Which of 9 crystals that contain silver has an elastic constant C12 of 28.76 GPa, within 3.00 GPa? We calculate the elastic constant C12 for one candidate at a time with PBEsol in VASP. The table below collects the formation energy of the candidates from earlier calculations.

```
candidate    structure  formation energy (eV/atom)
InAg3       Cu3Au type                     -0.0608
AgHF2             R-3m                     -1.2748
CdAgHCO3         P-6m2                     -0.7361
CuAg              P3m1                      0.1024
NaAgBrCl           R3m                     -1.0650
LiTaNbAgO6          R3                     -2.3434
AgSn2         fluorite                      0.0014
BaAgTeF         P4/nmm                     -1.9959
Cs2AgAsCl6      P4/mmm                     -1.2289
```

Among crystals that contain silver, a higher formation energy mostly goes with a higher elastic constant C12, according to earlier results. The search uses this to choose among the candidates.

A calculation on InAg3 opens the search and returns 95.50 GPa.

To bring the result down toward the target, we choose a lower formation energy: BaAgTeF with -1.9959 eV/atom, giving 29.17 GPa.

That identifies the crystal in question, which ends the search after two runs.